The pressure at which Cs2TiCl6 (Fm-3m) reaches a set minimum direct gap

The target is a minimum direct gap of 4.271 eV for Cs2TiCl6 (Fm-3m), with a tolerance of 0.008 eV. The setting varied is the pressure. Each run uses PBE0 in VASP 6.6.1. Atomic positions and cells were relaxed beforehand with PBEsol. Calculations are available only at 0, 1.5, 3, 4.5 and 6 GPa.

At 0 GPa, the first run gives 4.412 eV.

The first run used an extreme setting. Its value was too high. Only settings on one side remain. The next run uses 3 GPa. It gives 4.309 eV.

A straight line through the last two runs reaches the target at about 4.1 GPa. The nearest available setting is 4.5 GPa. It gives 4.275 eV.

This is within the tolerance. The search ends here.